At which pressure does MgCdSnO3 (P4mm) reach a volume per atom of 13.116 Å³, within 0.090 Å³? This is determined by calculations with CHGNet 0.3.0+D3(BJ) in the chgnet package. No runs are provided outside the set 0, 2, 4 and 6 GPa.

A first calculation at 2 GPa gives 13.348 Å³. Value so far: too high. Physically, pressure lowers the volume per atom. The search therefore moves to 6 GPa, with the result 12.521 Å³. Fitting a straight line to the last two results puts the target near 3.1 GPa. The run at 4 GPa, the closest available setting, gives 12.899 Å³. The search ends without a match. The target 13.116 Å³ lies between the results for the adjacent settings 2 GPa and 4 GPa, and both are outside the tolerance. 4 GPa comes closest (12.899 Å³). A straight line between the two results gives about 3.0 GPa.